This entry searches 15 crystals of space group Pnma for one with a minimum direct gap of 1.28 eV, within 0.30 eV. Each candidate is calculated in turn with HSE06@PBE in GPAW 26.7.0. Before these calculations, all structures had been relaxed with r2SCAN.

For every candidate, the mean atomic mass is known in advance. Here it is:

```
candidate  mean atomic mass (u)
TlAgTe                   146.62
PbZrO3                    69.28
CsCSN                     47.75
CsGeI3                   117.25
Na2ZnBr4                  61.57
KBaI3                    111.43
Sr2Si                     67.78
NaSbO3                    38.55
LaInO3                    60.35
SrH2                      29.88
CaF2                      26.02
YAlO3                     32.78
Cs2O                      93.94
LaYO3                     55.16
MgInBr3                   75.77
```

In earlier results for crystals of space group Pnma, the ones with a higher mean atomic mass mostly had a smaller minimum direct gap. This serves as a guide for the search.

First up is YAlO3, with a result of 7.56 eV. To bring the value down, a crystal with a higher mean atomic mass is needed. CsGeI3, with a mean atomic mass of 117.25 u, gives 3.03 eV. Too high. Moving to a higher mean atomic mass, the next choice is TlAgTe (146.62 u), which yields 1.20 eV. So this is the crystal in question, and the search stops after three runs.